**Screening silicon vacancies in crystals that contain oxygen for a given defect formation energy**

The question here is which of 8 silicon vacancies in crystals that contain oxygen has a defect formation energy of 14.2 eV, within 0.1 eV. The defect formation energy was calculated with PET-OMat-S+D3(BJ) in UPET, for one candidate at a time. From earlier calculations, the outward shift of the neighbours of each candidate is known. We list these values here.

| candidate | crystal structure | defect | mean outward shift of neighbours (Å) |
|---|---|---|---|
| SiGe3O8 | P2/m | Si vacancy, cell of 47 atoms | 0.16 |
| ScInSi2O7 | C2 | Si vacancy, cell of 32 atoms | 0.30 |
| NaAlSi2O6 | C2/c | Si vacancy, cell of 39 atoms | 0.06 |
| ZrHfSi2O8 | I-4 | Si vacancy (site 1 of 2), cell of 23 atoms | 0.17 |
| LaNbSi2O8 | I-4m2 | Si vacancy (site 1 of 2), cell of 35 atoms | 0.40 |
| SiO2 | Fddd | Si vacancy, cell of 35 atoms | −0.17 |
| SnSiO4 | Cmmm | Si vacancy, cell of 23 atoms | 0.20 |
| TiSiO4 | Cmmm | Si vacancy, −2% biaxial strain in the (001) plane, cell of 23 atoms | 0.23 |

Among silicon vacancies in crystals that contain oxygen, a larger outward shift of the neighbours mostly goes with a lower defect formation energy, according to earlier results. This guides which candidate to try next.

The search begins with the Si vacancy in ZrHfSi2O8. Its defect formation energy is 13.9 eV.

Too low a value calls for a smaller outward shift of the neighbours. The next candidate is the Si vacancy in NaAlSi2O6, at 0.06 Å, and it gives 15.0 eV.

The linear estimate based on the last two results is an outward shift of the neighbours of about 0.14 Å. We therefore calculated the Si vacancy in SiGe3O8, whose outward shift of the neighbours of 0.16 Å is the closest among those left, and obtained 14.1 eV.

This crystal therefore meets the requirement, and no further candidates need to be calculated.